**Control of the share of Zr replaced by Hf to set the lattice parameter c of ZrO2 (P4_2/nmc)**

For ZrO2 (P4_2/nmc), the share of Zr replaced by Hf required for a lattice parameter c of 5.1775 Å within 0.0006 Å is located by successive PBEsol runs in the unnamed code. Calculations are available only at the following settings: 0, 25, 75 and 100 %.

Starting at 25 %, the calculation returns 5.1746 Å. Since the value is too low and its dependence on the setting is unknown, a second point at 100 % is calculated: 5.1659 Å. The step went the wrong way. A run on the opposite side, at 0 %, gives 5.1772 Å. The target of 5.1775 Å is thus reached within tolerance after three runs.